The question is which of 9 crystals that contain tungsten has a formation energy of −0.688 eV/atom, within 0.060 eV/atom. The formation energy is calculated for one candidate at a time with r2SCAN+rVV10 in the unnamed code.

Earlier calculations give the mean nearest-neighbour distance for every candidate, listed below.

| candidate | mean nearest-neighbour distance (Å) |
|---|---|
| NbW3Te4Se4 (P3m1) | 2.62 |
| WMoSe2S2 (P-6m2) | 2.47 |
| W2S3O3 (C2/m) | 2.00 |
| ZrWSe4 (P3m1) | 2.62 |
| WMo3Se8 (P-6m2) | 2.53 |
| WMoO6 (P2_1/m) | 1.77 |
| SrW2O6 (C2/m) | 1.96 |
| ZnWO4 (C2/c) | 1.84 |
| WMo2O9 (Cmmm) | 1.89 |

To choose the next candidate, it helps that for crystals that contain tungsten a larger mean nearest-neighbour distance has mostly gone with a higher formation energy in earlier results.

The first candidate, ZnWO4, gives −2.117 eV/atom.

That is too low, so the next candidate should have a larger mean nearest-neighbour distance: WMoSe2S2, with 2.47 Å. It gives −0.861 eV/atom.

A straight line through the last two results puts the target at a mean nearest-neighbour distance of about 2.56 Å. Of the remaining candidates, WMo3Se8 is closest, at 2.53 Å, and it gives −0.721 eV/atom.

So this is the one, and the search ends after three runs.